A survey of crystals that contain oxygen in search of a wanted band gap

The question here is which of 9 crystals that contain oxygen has a band gap of 2.6 eV, within 0.1 eV. The band gap is calculated with WC in PySCF 2.15.1, one candidate at a time. Before these calculations, all structures were relaxed with LDA.

We already know the mean atomic mass of every candidate, as the table below shows.

| candidate | structure | mean atomic mass (u) |
|---|---|---|
| LaNbPb2O6 | Pmm2 | 74 |
| NbAlPb2O6 | Pmm2 | 63 |
| LaAl2BiO6 | R32 | 50 |
| LaYAl2O6 | R32 | 38 |
| Li2TaNbO6 | R3 | 38 |
| ScNbPb2O6 | Pmm2 | 65 |
| LiNbO3 | R3c | 30 |
| LiTaO3 | R3c | 47 |
| ZrHfO4 | P-4m2 | 56 |

For crystals that contain oxygen, a higher mean atomic mass mostly goes with a smaller band gap, as earlier results show. We use this to choose among the candidates.

1. The search opens with Li2TaNbO6, whose band gap is 3.5 eV.
2. Since the result is too high, we move to LaAl2BiO6, whose mean atomic mass of 50 u is higher. Its result is 2.6 eV.

The result agrees with 2.6 eV within the tolerance, so this is the crystal that was sought.